## A target interlayer binding energy among sheets that contain tellurium

Among 15 sheets that contain tellurium, one with an interlayer binding energy of 0.475 J/m², within 0.010 J/m², is sought. Candidates are calculated one at a time with PBE+D3(BJ) in GPAW.

The table lists the layer spacing for each candidate, taken from earlier calculations.

| candidate | form | layer spacing (Å) |
|---|---|---|
| GaInTe2 | parallel, Te over a hollow | 8.48 |
| TaTeS | turned 180°, S over Te | 6.88 |
| InSbTeSe2 | parallel, Te over Se | 10.37 |
| In2TeSe | turned 180°, Se over In | 8.59 |
| Bi2Te3 | turned 180°, Te over Bi | 10.35 |
| ZnSnTe2 | turned 180°, Te over Te | 8.98 |
| Ge2P2Te | turned 180°, P over a deeper P | 10.36 |
| SnTe2 | turned 180°, Te over Sn | 6.07 |
| Bi2Te2Se | turned 180°, Te over Bi | 10.12 |
| BiSbTe3 | turned 180°, Te over Te | 11.26 |
| ScBiTeSe2 | turned 180°, Te over Sc | 9.78 |
| Al2TeSe | parallel, Se over Al | 8.32 |
| Bi2Te2S | turned 180°, Te over Te | 10.86 |
| Sb2Te2Se | turned 180°, Se over Te | 10.90 |
| BiAsTeSe2 | turned 180°, Te over Se | 10.48 |

The choice rests on earlier results for sheets that contain tellurium, in which a larger layer spacing mostly comes with a lower interlayer binding energy.

1. Calculated first, In2TeSe gives an interlayer binding energy of 0.298 J/m².
2. The value falls short, so the next candidate has a smaller layer spacing: SnTe2 (6.07 Å), giving 0.475 J/m².

This crystal is the one that was looked for, so the search ends here.